For SnO2 (rutile), the biaxial strain in the (110) plane is sought that brings the density to 6.47 g/cm³, within 0.02 g/cm³, using r2SCAN calculations in VASP. No setting other than 0, +1.2, +2.4 and +3.6 % can be run.

The first run, at 0 %, gives 6.87 g/cm³. So far the result is too high. Because stretching a crystal usually lowers its density, the search moves to +2.4 %. The result there is 6.61 g/cm³. Drawing a straight line through the last two points puts the target near +3.7 %. At +3.6 %, the nearest available setting, the value is 6.48 g/cm³. This matches the target within the tolerance. The search ends here, after three runs.